The thickness of a film with (100) faces at which ZrO2 (P4_2/nmc) reaches a target ionisation energy

We look for the thickness of a film with (100) faces at which the ionisation energy of ZrO2 (P4_2/nmc) reaches 5.94 eV within 0.04 eV, and answer this with HSE06 calculations in VASP. Before these calculations, the crystal structures are relaxed with PBE. Only the settings 5.4, 9.1, 12.7 and 16.3 Å are open to calculation.

A first calculation at 12.7 Å gives 6.57 eV.

This lies above the target, and a single run does not show which way to go, so we make a second run at 5.4 Å, which gives 5.92 eV. The value falls within the tolerance, and the search concludes here.